## Selecting one of the point defects in crystals that contain lanthanum by its substitution energy

Among 11 point defects in crystals that contain lanthanum, we look for a substitution energy of 5.64 eV. A deviation of up to 0.20 eV is accepted. Candidates are calculated one by one with PBE, using Quantum ESPRESSO.

Earlier calculations give the change in volume per atom of each candidate:

| candidate | crystal structure | defect | change in volume (%) |
|---|---|---|---|
| LaIn5Ir | P4/mmm | Al-doped, cell of 28 atoms | -0.903 |
| LaCu2Ge2 | I4/mmm | Zn-doped, cell of 25 atoms | 0.184 |
| La2SnPbO6 | R-3 | In-doped, cell of 40 atoms | -1.518 |
| LaB4C2 | Amm2 | Hf-doped, cell of 28 atoms | -1.232 |
| La2TiPbO6 | R-3 | Bi-doped, cell of 40 atoms | 4.603 |
| LaY2ScO6 | R3 | Zr-doped, cell of 30 atoms | -1.415 |
| LaNbO4 | I4_1/a | Zr-doped, cell of 24 atoms | -7.392 |
| LaBO3 | P2_1/m | N-doped, cell of 30 atoms | 0.585 |
| LaRu2 | cubic Laves | Cu-doped, cell of 24 atoms | -0.406 |
| La2O3 | P-3m1 | As-doped, cell of 30 atoms | 9.399 |
| LaCrO3 | R-3c | Co-doped, cell of 30 atoms | -0.891 |

Earlier results for point defects in crystals that contain lanthanum give a useful rule. A larger change in volume per atom mostly comes with a higher substitution energy. So the change in volume per atom guides the choice.

1. We calculate Al-doped LaIn5Ir first. It gives 0.30 eV.
2. Too low. We move to a larger change in volume per atom and pick As-doped La2O3, whose change in volume per atom is 9.399 %. This gives 5.67 eV.

The result is within the tolerance of the target. We have found the crystal.